### Finding the biaxial strain in the (110) plane that gives CaLaSn6 (P4/mmm) a chosen density

For CaLaSn6 (P4/mmm), the density is to reach 6.89 g/cm³, within 0.02 g/cm³. The biaxial strain in the (110) plane needed for this is found with PBEsol calculations in VASP. The calculations cover only the settings -2, -1, 0, +1 and +2 %.

The first setting is 0 %. It gives 7.08 g/cm³. The result so far is too high. Since stretching a crystal usually lowers its density, the next setting is +1 %. It gives 6.99 g/cm³. A linear estimate from the last two runs puts the target near +2.1 %. The closest available setting is +2 %, which gives 6.89 g/cm³. This lies close enough to the target of 6.89 g/cm³. The search stops after three runs.